The aim is to find, among 11 crystals of space group Pm-3m that contain sulfur, one with a longitudinal speed of sound of 4.156 km/s, within 0.050 km/s. Candidates are calculated one after the other with r2SCAN in the unnamed code.

The table lists the mean nearest-neighbour distance of every candidate, taken from earlier calculations.

```
candidate	mean nearest-neighbour distance (Å)
Cd4SO3	2.46
Pb4SeS3	3.02
Sn3PbS4	2.93
Sr4Te3S	3.28
Sr4TeS3	3.12
Yb4Se3S	2.88
SnPb3S4	2.97
Pb4Se3S	3.07
Cd4S3O	2.65
Lu3PbS4	2.76
Yb4SeS3	2.81
```

Among crystals of space group Pm-3m that contain sulfur, a larger mean nearest-neighbour distance has mostly gone with a lower longitudinal speed of sound in earlier results. The search uses this as a guide.

Run 1: Cd4S3O, with a longitudinal speed of sound of 4.808 km/s.

The value is too high. The candidate SnPb3S4 has a larger mean nearest-neighbour distance, 2.97 Å, and its result is 3.812 km/s.

A straight line through the two latest results gives a mean nearest-neighbour distance of about 2.86 Å. Yb4Se3S comes nearest with 2.88 Å, and its result is 3.785 km/s.

Yb4Se3S moved the value away from the target. The mean nearest-neighbour distance is therefore not the only factor, and the search continues. Since the value is below the target, the search moves to a smaller mean nearest-neighbour distance. Lu3PbS4, at 2.76 Å, yields 4.158 km/s.

The search ends with this crystal.